Li3P (P6_3/mmc): reaching a target minimum optical phonon frequency by varying the biaxial strain in the (0001) plane

The aim is a minimum optical phonon frequency of 126.25 cm⁻¹ for Li3P (P6_3/mmc), within 0.50 cm⁻¹, by changing the biaxial strain in the (0001) plane. Each setting was calculated with PBEsol, using GPAW. One thing to be aware of is that the setting cannot be varied freely. Runs are possible at -2, -1, 0, +1 and +2 % and at no other values.

I started at 0 %, which gives 127.38 cm⁻¹. That is too high, and one run alone does not tell which way to go, so the second run is at +1 %. It gives 124.79 cm⁻¹. No setting hits the target. The results for 0 % and +1 %, which are neighbours in the range, bracket 126.25 cm⁻¹, but neither is within the tolerance. The closer of the two is 0 %, at 127.38 cm⁻¹. A straight line between them reaches 126.25 cm⁻¹ at about +0.4 %.